The task is to find, among 12 crystals of two elements, one with a maximum zone-centre phonon frequency without LO shift of 44.6 cm⁻¹ within 10.0 cm⁻¹. Candidates are calculated one after another using PBE in VASP. Earlier calculations give the mean nearest-neighbour distance of each candidate, as listed in the table below.

```
candidate   structure  mean nearest-neighbour distance (Å)
WSe3        ReO3 type                               2.4724
CdSe        rock salt                               2.8715
CsAu        CsCl type                               3.7879
Al3Cu      Cu3Au type                               2.7782
BaSb2            Pa-3                               2.9757
NiPt2        fluorite                               2.4956
In3Pt2          P-3m1                               2.7629
RhSe2            Pa-3                               2.5265
SiGe             Pmm2                               2.3993
SrSi2       CdI2 type                               2.6806
CaCl2          rutile                               2.7607
NiRu        CsCl type                               2.5250
```

Earlier results for crystals of two elements show that those with a larger mean nearest-neighbour distance mostly have a lower maximum zone-centre phonon frequency without LO shift, and we use this to guide the choice. The search begins with SrSi2, for which the result is 401.8 cm⁻¹. The value lies above the target, and the next choice is therefore CsAu, with a larger mean nearest-neighbour distance of 3.7879 Å. Its result is 47.7 cm⁻¹. That matches the target of 44.6 cm⁻¹ within the tolerance, and the search is complete after two runs.